We want to know at which pressure the mean nearest-neighbour distance of Ta2Re2Te7Se (P3m1) comes to 2.686 Å, allowing a deviation of 0.001 Å. Calculations with r2SCAN+rVV10 in the unnamed plane-wave code give the answer. You may choose only among 0, 1.5, 3 and 4.5 GPa, since no other settings can be run.

The first run, at 3 GPa, gives 2.694 Å. To correct a value that is too high, we use the fact that pressure usually brings the atoms closer together. This leads to 4.5 GPa, and the run gives 2.686 Å. That is close enough to 2.686 Å, and no further runs are needed.